The target is a lattice parameter a of 3.0382 Å for HfTi4N5 (Immm), with a tolerance of 0.0010 Å. The pressure is varied, and each setting is calculated with PBE in VASP 6.6.1. Only the values 0, 2, 4 and 8 GPa can be sampled in the calculations.

The starting point is 0 GPa. It gives 3.0536 Å.

The value so far is too high. We know that pressure usually shortens the lattice parameters. The next run therefore used 4 GPa. It gave 3.0384 Å. This result lies close enough to the target of 3.0382 Å. The search stops after two runs.